For Mn2FeSnC (P4/mmm) I looked for the pressure that gives a maximum atomic spin moment of 1.259 μB, accepting a deviation of up to 0.008 μB. The calculations were done with PBE in VASP. Runs are available only at 0, 2, 4 and 8 GPa.

My first setting was 0 GPa, which gives 1.377 μB. The first run was at the end of the setting range, and its value was too high. With only one direction left, I moved to 2 GPa, which gave 1.306 μB. From the last two runs, a linear estimate points to about 3.3 GPa, so I chose 4 GPa as the nearest available setting. It gives 1.261 μB. That is close enough. The answer is 4 GPa, with 1.261 μB, found in three runs.

The complete run log, in order of execution, is as follows.

```
pressure (GPa)  max. spin moment of an atom (μB)
0                                          1.377
2                                          1.306
4                                          1.261
```